### Search over pressure for a target change in volume per atom of Si3Ge5 (P3m1)

Target: a change in volume per atom of −0.94 % for Si3Ge5 (P3m1), within 0.10 %. Parameter: pressure. Method: PBE in CP2K. Settings other than 0.5, 1, 1.5 and 2 GPa cannot be run.

Run 1 at 0.5 GPa gives −0.70 %. Because the first run was made at an end setting and gave a value above the target, the search can continue on one side only. The next run uses 1.5 GPa and gives −2.03 %.

Between 0.5 GPa and 1.5 GPa the result crosses the target, so 1 GPa is chosen next, giving −1.38 %. Of the available settings, 0.5 GPa and 1 GPa are neighbours whose results lie on either side of the target of −0.94 %, both outside the tolerance. 0.5 GPa gives the closest value, −0.70 %. The target would be reached at about 0.68 GPa on a straight line between the two results.